Calculations with PBE in VASP are used to find which of 14 crystals of space group Pmm2 has a formation energy of -2.5198 eV/atom, within 0.1000 eV/atom. They are made for one candidate at a time. Before any calculation, we have the mean atomic mass of each candidate, as listed below.

| candidate | mean atomic mass (u) |
|---|---|
| Ba2TiSnO6 | 53.7 |
| ZrWO5 | 50.7 |
| ZnBe2CdTeSe3 | 70.0 |
| Ga3AlAs4 | 67.0 |
| AlGa3Sb2N2 | 63.5 |
| Sm4Fe3Sn8 | 114.6 |
| Na2TaNbO6 | 41.6 |
| TiVSiGe | 49.9 |
| NiAg3 | 95.6 |
| In2CuAg5 | 104.1 |
| HfTaNb2Si4 | 82.2 |
| FeNi2Ir | 91.4 |
| In2AsP | 83.9 |
| Al4AsN3 | 28.1 |

Earlier results for crystals of space group Pmm2 show that those with a higher mean atomic mass mostly have a higher formation energy. This guides the choice of the next candidate.

Starting with AlGa3Sb2N2, we find a formation energy of -0.0158 eV/atom. To bring the value down, we move to a lower mean atomic mass and take Na2TaNbO6, at 41.6 u. The calculation gives -2.5918 eV/atom. The result meets the target of -2.5198 eV/atom within the tolerance, and this crystal is the one sought.